# A target maximum zone-centre phonon frequency without LO shift among crystals of space group C2/m

The question here is which of 13 crystals of space group C2/m has a maximum zone-centre phonon frequency without LO shift of 604 cm⁻¹, within 20 cm⁻¹. The maximum zone-centre phonon frequency without LO shift is calculated with SevenNet-0 in SevenNet, one candidate at a time. The table below gives the mean atomic mass of every candidate, which is known beforehand.

<table>
<tr><th>candidate</th><th>mean atomic mass (u)</th></tr>
<tr><td>CoCuAu2</td><td>129.1</td></tr>
<tr><td>WMo3N4</td><td>66.0</td></tr>
<tr><td>InSbOF5</td><td>43.4</td></tr>
<tr><td>MgHfZnSe4</td><td>83.4</td></tr>
<tr><td>Cd8Ni3Ir3</td><td>118.0</td></tr>
<tr><td>Sr2HfRuO6</td><td>55.1</td></tr>
<tr><td>La4GaCuO8</td><td>58.4</td></tr>
<tr><td>W3Mo2Si10</td><td>68.3</td></tr>
<tr><td>Ca2LaRuO6</td><td>41.6</td></tr>
<tr><td>YSc6InN8</td><td>36.6</td></tr>
<tr><td>Zn4Te2SeS</td><td>78.5</td></tr>
<tr><td>Li4HgGeO4</td><td>36.5</td></tr>
<tr><td>Co5Ir</td><td>81.1</td></tr>
</table>

The choice is guided by what earlier results show for crystals of space group C2/m: where the mean atomic mass is higher, the maximum zone-centre phonon frequency without LO shift is mostly lower. We start with MgHfZnSe4. Its maximum zone-centre phonon frequency without LO shift is 326 cm⁻¹. The value lies below the target. The next candidate, Ca2LaRuO6, has a lower mean atomic mass of 41.6 u and yields 665 cm⁻¹. A linear estimate from the last two results points to a mean atomic mass of about 49.1 u. The closest candidate left is InSbOF5, at 43.4 u. It gives 650 cm⁻¹. The result lies above the target, so the search moves to a higher mean atomic mass. Sr2HfRuO6, at 55.1 u, gives 753 cm⁻¹. Contrary to the rule of thumb, Sr2HfRuO6 takes us further from the target. The mean atomic mass clearly does not decide everything, and we carry on. Since the result exceeds the target, the next choice is Zn4Te2SeS, whose mean atomic mass of 78.5 u is higher. It yields 167 cm⁻¹. Drawing a straight line through the last two results, we expect the target near a mean atomic mass of 61.0 u. La4GaCuO8, with 58.4 u, is the nearest remaining candidate and gives 605 cm⁻¹. This crystal is the one the search was for. It took six runs to find it.